This search aims to find the pressure at which HfSnSe2S2 (P3m1) attains a lattice parameter a of 3.65 Å, to within 0.01 Å, using MACE-MPA-0+D3(BJ) calculations in MACE 0.3.16. Runs were possible at 0, 1, 2 and 4 GPa and at no other settings, which limits the question to these points.

Starting at 4 GPa, the calculation returns 3.62 Å.
The value so far was too low. Because pressure usually shortens the lattice parameters, the next run used 1 GPa, which gave 3.67 Å.
From the last two runs, a linear estimate puts the target at roughly 2.2 GPa. At 2 GPa, the closest setting available, the result is 3.65 Å.
The value is therefore acceptable, and the search concludes after three runs in total.